**Which of the single layers has the wanted electron affinity?**

Among 12 single layers, the one with an electron affinity of 4.76 eV is to be found, to within 0.10 eV. The candidates are calculated one at a time in GPAW 26.7.0 with HSE06@PBE. A different method, PBE+D3(BJ), had been used to relax the crystal structures before these calculations were made.

The table below gives the band gap for each candidate, as obtained in earlier calculations.

| candidate | band gap (eV) |
|---|---|
| NbInP2Br2 | 0.8 |
| ZrHfO4 | 6.4 |
| AsPO4 | 6.1 |
| SnPbI4 | 2.8 |
| ZrSn2S6 | 1.9 |
| Re3Te2Se2Br | 1.3 |
| MgCl2 | 7.4 |
| HC | 4.4 |
| SiGe5P6 | 2.4 |
| HfPtS4 | 1.5 |
| BiSbTeSe2 | 1.4 |
| Hf4PtSe2S8 | 1.6 |

In earlier results for single layers, crystals with a larger band gap mostly showed a smaller electron affinity. Candidates are therefore picked with this trend in mind. The calculation is first made for BiSbTeSe2, giving 4.43 eV. A smaller band gap should bring the value up, so NbInP2Br2 is chosen, with 0.8 eV. Its result is 5.15 eV. The next candidate is chosen with a straight line through the last two results, which meets the target at a band gap of about 1.1 eV. This is closest to Re3Te2Se2Br (1.3 eV), which gives 4.79 eV. This crystal is therefore the one that was looked for, and the search is complete.